We look for the biaxial strain in the (001) plane that brings the mean nearest-neighbour distance of Al4Cu15 (P4/mmm) to 2.536 Å, allowing a tolerance of 0.003 Å. The calculations use PBE in the unnamed plane-wave code. Since calculations could be done at -3, -2, -1 and 0 % only, the question must be answered among these values.

The search opens with a run at 0 %, which gives 2.555 Å.

At present the result is too high. We know that stretching a crystal usually moves its atoms apart, and this points towards -1 %. That setting gives 2.538 Å. This lies within the tolerance, so 2.536 Å counts as reached after two runs in total.